This entry determines, by calculations with HSE06+D3(BJ) in VASP, the biaxial strain in the (0001) plane that brings the band gap of InSe (P-6m2) to 0.9 eV within 0.1 eV. Before these calculations, the structures were relaxed with r2SCAN+D3(BJ). Calculations are available at the following settings only: -1.2, 0, +1.2 and +2.4 %.

The initial run is made at +2.4 % and gives 0.7 eV. The search began at the end of the range. That first value was too low. So the remaining settings all lie on one side. Next comes 0 %, which gives 1.2 eV. Linear estimation from the last two runs suggests +1.4 %. Taking the nearest available setting, +1.2 %, one obtains 0.9 eV. The result meets the target within the tolerance, and the search stops here, after three runs.